A target band gap among crystals of three elements

The workflow calculates the band gap of 12 crystals of three elements, one at a time. It stops when a result lies within 0.10 eV of 2.35 eV. The calculations use LDA in Quantum ESPRESSO. r2SCAN was used for an earlier relaxation of the crystal structures. Each candidate's mean atomic mass is available before the search starts. The values are as follows.

```
candidate	structure	mean atomic mass (u)
W2MoSe9	Cmmm	97.86
PbZrO3	Amm2	69.28
InCuTe2	I-42d	108.39
Hf2Si3N5	I4/mmm	51.13
AlBSb2	R3m	70.33
Al4As3P	R3m	45.46
Si2GeC3	P6_3mc	27.47
Ga6AsP5	Cm	54.01
GaB2N3	P3m1	22.23
MgAl2Se4	I-42m	56.31
TlGeI3	R3m	131.54
LaRhGe3	I4mm	91.94
```

Earlier results for crystals of three elements show that those with a higher mean atomic mass mostly have a smaller band gap. This guides the choice of candidates. The search begins with MgAl2Se4, which gives a band gap of 1.86 eV. The value is too low. Al4As3P is calculated next, because its mean atomic mass of 45.46 u is lower. The result is 1.30 eV. For Al4As3P, the value went the wrong way. The mean atomic mass alone does not determine the result. The search goes on. Since the value is too low, the next crystal needs a lower mean atomic mass. GaB2N3 has a mean atomic mass of 22.23 u. Its calculated value is 2.40 eV. This value, 2.40 eV for GaB2N3, lies within the tolerance. The search is complete after three runs.